Search among films with (001) faces that contain oxygen for a given surface energy

Task: among 13 films with (001) faces that contain oxygen, find one with a surface energy of 1.30 J/m², within 0.05 J/m². Method: rigid-ion Morse. Program: LAMMPS. One candidate per run. The mean nearest-neighbour distance of every candidate is known from earlier calculations:

| candidate | crystal structure | film | mean nearest-neighbour distance (Å) |
|---|---|---|---|
| TiSiO4(001) | P2/c | 8.9 Å | 1.760 |
| Al2O3(001) | C2/m | 5.5 Å | 1.700 |
| Sc2SnO5(001) | Cmcm | 5.2 Å | 1.988 |
| SrZnO2(001) | Pnma | 16.9 Å | 2.093 |
| NiO(001) | rock salt | 6.1 Å | 2.088 |
| ZrTiO4(001) | P2/c | 7.7 Å | 1.936 |
| MgO(001) | rock salt | 8.5 Å | 2.115 |
| SnO2(001) | Fd-3m | 4.5 Å | 1.992 |
| LiFeO2(001) | I4_1/amd | 4.2 Å | 2.003 |
| ZrO2(001) | P2_1/c | 5.3 Å | 2.032 |
| Ba2MnO3(001) | C2/c | 6.3 Å | 2.249 |
| TiO2(001) | I4_1/amd | 12.0 Å | 1.920 |
| ZrSnO4(001) | I4_1/amd | 5.2 Å | 1.946 |

Earlier results for films with (001) faces that contain oxygen show a trend. Those with a larger mean nearest-neighbour distance mostly have a lower surface energy. This guides the choice of candidates. Run 1 is for Al2O3(001). It gives 1.91 J/m². Too high. So the next candidate has a larger mean nearest-neighbour distance. This is TiSiO4(001), at 1.760 Å. Result: 1.38 J/m². The result is too high. Next is a crystal with a larger mean nearest-neighbour distance: TiO2(001), with 1.920 Å. It gives 1.31 J/m². This is the crystal we were looking for. No further candidate is needed.